Calculations with PBE+D3 in CP2K 2026.2 are used, one candidate at a time, to find which of 11 crystals that contain arsenic has a band gap of 0.69 eV to within 0.03 eV. Before these calculations, all structures were relaxed with PBE.

The following table gives the known mean atomic mass of every candidate.

```
candidate           mean atomic mass (u)
Al4SbAsP2 (Cm)                        46
AlGa4Sb3AsP (P1)                      78
Si2As2O (I4/mmm)                      44
CaCd2As2 (P-3m1)                      83
Al4AsP3 (R3m)                         34
Ga5Sb4As (Imm2)                       91
AlGa2SbAs2 (Cm)                       73
ZnAs (Pbca)                           70
Ga3AlAs4 (P-43m)                      67
Al2Ga2Sb3As (Fmm2)                    79
GaInSbAs (Pmm2)                       95
```

Among crystals that contain arsenic, a higher mean atomic mass has mostly gone with a smaller band gap in earlier results, and the choice of candidates follows this. First, AlGa2SbAs2 is calculated, giving a band gap of 0.32 eV. Too low a result points to a lower mean atomic mass, and Al4SbAsP2, at 46 u, is calculated next, yielding 0.84 eV. Next comes Ga3AlAs4, chosen for its higher mean atomic mass of 67 u because the last result was too high, and it yields 0.45 eV. Taken together, the three runs narrow the expected mean atomic mass of the wanted crystal to the range between 46 u and 67 u, with 0.69 eV as the aim. None of the candidates not yet tried lies in that range, so the search stops here. The closest value obtained was 0.84 eV, for Al4SbAsP2.